AlInAsP (R3m): setting the volume per atom by biaxial strain in the (0001) plane

For AlInAsP (R3m), runs with PET-OMat-S in UPET 0.3.1 search for the biaxial strain in the (0001) plane that brings the volume per atom to 25.87 Å³, within 0.08 Å³. Sampling is restricted to 0, +1, +2 and +3 %, with nothing in between.

At 0 %, the first run gives 24.91 Å³.
Next is +2 %, chosen because stretching a crystal usually gives it more volume and the value so far is too low. It gives 25.67 Å³.
That step went the right way but not far enough, so +3 % is next. It gives 26.05 Å³.
The search ends without a match. Results for +2 % and +3 %, which are neighbours among the available settings, lie on either side of 25.87 Å³, yet both fall outside the tolerance. The nearer one is +3 %, with 26.05 Å³. Linear interpolation puts the target at roughly +2.5 %.

Each run named in the text is listed here, earliest first.

| strain (%) | volume per atom (Å³) |
|---|---|
| 0 | 24.91 |
| 2 | 25.67 |
| 3 | 26.05 |